Determination of the biaxial strain in the (001) plane that yields a prescribed minimum optical phonon frequency in CoSi2 (fluorite)

A sequence of runs with PBEsol in VASP is carried out to identify the biaxial strain in the (001) plane at which the minimum optical phonon frequency of CoSi2 (fluorite) equals 324 cm⁻¹ within 1 cm⁻¹. The settings considered here are restricted to -3, -2, -1 and 0 %.

Starting at 0 %, the calculation gives 341 cm⁻¹. The first calculation used the setting at one end of the range and gave a value above the target. The search was accordingly restricted to the remaining side, where −2 % yielded 323 cm⁻¹.

With this value, the target of 324 cm⁻¹ is met within the tolerance, so the search was ended after two runs. An exact value of 324 cm⁻¹ would correspond, by interpolation between the runs, to roughly −1.89 %.